At what biaxial strain in the (110) plane does the volume per atom of Co3NiSi8 (Pm-3m) reach 12.411 Å³, to within 0.040 Å³? This is answered with a series of PBE calculations in VASP 6.6.1. The workflow supports runs at the following settings only: -4.5, -3, -1.5 and 0 %.

We start at -1.5 %, which gives 12.671 Å³. At this point the result is too high. It is known that stretching a crystal usually gives it more volume, so the search moves to -4.5 %, obtaining 12.180 Å³. A straight line through the last two runs reaches the target at about -3.1 %. The nearest available setting is -3 %, which gives 12.424 Å³. This meets the target of 12.411 Å³ within the tolerance, which concludes the search.